**Selection by volume per atom among crystals of the Cu3Au type**

revPBE+D3(BJ) calculations in VASP, one candidate at a time, seek a volume per atom of 23.79 Å³ (within 0.20 Å³) among 8 crystals of the Cu3Au type. The table gives the mean atomic mass, already known, for every candidate.

| candidate | mean atomic mass (u) |
|---|---|
| ScRu3 | 87 |
| Cu3Au | 97 |
| ScGa3 | 64 |
| AlC3 | 16 |
| FeNi3 | 58 |
| ScAl3 | 31 |
| In3As | 105 |
| AlNi3 | 51 |

In earlier results for crystals of the Cu3Au type, the volume per atom is mostly larger where the mean atomic mass is higher. Candidates are chosen accordingly.

1. AlC3 comes first and gives 7.94 Å³.
2. Since the value is too low, the search moves to a higher mean atomic mass: In3As (105 u), giving 23.83 Å³.

The value falls inside the tolerance, so the search stops with this crystal.